# Target density of Sb2Te2Se (R-3m) and the corresponding biaxial strain in the (0001) plane

At what biaxial strain in the (0001) plane does Sb2Te2Se (R-3m) have a density of 6.08 g/cm³, within 0.01 g/cm³? This is determined by calculation, using r2SCAN+rVV10 in VASP. Only the settings 0, +1, +2 and +3 % are available for calculation.

We began at 0 %, which gives 6.18 g/cm³.

Because stretching a crystal usually lowers its density, a value that is too high points towards +2 %. That setting is run next and yields 6.08 g/cm³. This is within tolerance of the target, so the search ends after two runs.